## Identification of a crystal with a given cohesive energy among crystals that contain calcium

The aim is to identify, among 10 crystals that contain calcium, a crystal with a cohesive energy within 0.1 eV/atom of 5.5 eV/atom. The cohesive energy is obtained with RPA@HF in VASP 6.6.1 for a single candidate at a time. Structural relaxation preceded these calculations and was carried out with r2SCAN.

As a guide, the table below gives the mean atomic mass, which is known for every candidate:

```
candidate  structure  mean atomic mass (u)
CaBiAsO6        P312                    47
CaF2        fluorite                    26
CaF2          rutile                    26
CaSe        P6_3/mmc                    60
Ca2SiGeO6      Fm-3m                    28
Ca2CdO3        P-3m1                    40
Ca2SiGeN4        I-4                    30
Ca2MgO3        P-3m1                    25
CaC2            C2/m                    21
CaF2        P6_3/mmc                    26
```

The choice follows a trend seen in earlier results for crystals that contain calcium, in which a higher mean atomic mass mostly goes with a lower cohesive energy.

The first calculation concerns CaF2 (rutile), and the result is 5.2 eV/atom. Being too low, this result points to a crystal with a lower mean atomic mass. The choice falls on CaC2 (21 u), which yields 5.5 eV/atom. This crystal is the one sought, and the search concludes after two runs.